This search varies the biaxial strain in the (0001) plane for Sc2AlGaN4 (P3m1). The target is a volume per atom of 12.11 Å³, give or take 0.02 Å³. The calculations use PBEsol in VASP 6.6.1. The settings available for runs are -3, -2, -1 and 0 %, and no others.

The search begins with a run at 0 %, which gives 12.52 Å³.

So far the result is too high. Since stretching a crystal usually gives it more volume, the next run uses −2 %. The result is 12.27 Å³.

A linear estimate from the last two runs points to about −3.3 %. We run at −3 %, the closest setting available. The result is 12.12 Å³.

This falls within the tolerance of the target value, 12.11 Å³. The search ends after three runs.